### A search among crystals of space group Pmm2 for a chosen maximum zone-centre phonon frequency without LO shift

The task is to identify, from 10 crystals of space group Pmm2, a crystal whose maximum zone-centre phonon frequency without LO shift equals 713 cm⁻¹ within 20 cm⁻¹. I proceed candidate by candidate, calculating the maximum zone-centre phonon frequency without LO shift with SevenNet-0 in SevenNet.

For each candidate the mean atomic mass is already known. It is listed in the following table.

```json
[
  {"candidate": "Al6CoNi3Rh2", "mean atomic mass (u)": 50.2},
  {"candidate": "CsLaAl2Ge2", "mean atomic mass (u)": 78.5},
  {"candidate": "Ca2NbBiO6", "mean atomic mass (u)": 47.8},
  {"candidate": "Fe2Co2Ni3Pt", "mean atomic mass (u)": 75.1},
  {"candidate": "Sr2NbBiO6", "mean atomic mass (u)": 57.3},
  {"candidate": "Al8Co3Cu3Pt2", "mean atomic mass (u)": 60.8},
  {"candidate": "Al6Ni3Rh2Ru", "mean atomic mass (u)": 53.7},
  {"candidate": "BaSrZrPbO6", "mean atomic mass (u)": 61.9},
  {"candidate": "MnCoNiPd", "mean atomic mass (u)": 69.7},
  {"candidate": "Ba2NbBiO6", "mean atomic mass (u)": 67.3}
]
```

Among crystals of space group Pmm2, a higher mean atomic mass has mostly gone together with a lower maximum zone-centre phonon frequency without LO shift in earlier results, and I let this guide my choice.

1. For Sr2NbBiO6, the first candidate, I obtain 747 cm⁻¹.
2. This is too high, so I turned to a crystal with a higher mean atomic mass: BaSrZrPbO6, whose mean atomic mass is 61.9 u. It gives 707 cm⁻¹.

That matches the target of 713 cm⁻¹, and the search among the crystals is complete.